This search finds the biaxial strain in the (001) plane that brings the density of Sc2AlN3 (Immm) to 4.25 g/cm³, with a tolerance of 0.01 g/cm³. All runs were done with PBEsol in the unnamed plane-wave code. Only the settings -0.5, 0, +0.5 and +1 % can be used here, so any value in between has to be judged from these runs.

Starting at 0 %, we obtain 4.28 g/cm³. At this point the result is too high. It is known that stretching a crystal usually lowers its density. Following that, the next run uses +0.5 %, and the value there is 4.24 g/cm³. This falls inside the tolerance, so no further runs are needed. In total the search took two runs. By interpolation between the runs, the value would hit 4.25 g/cm³ exactly at roughly +0.375 %.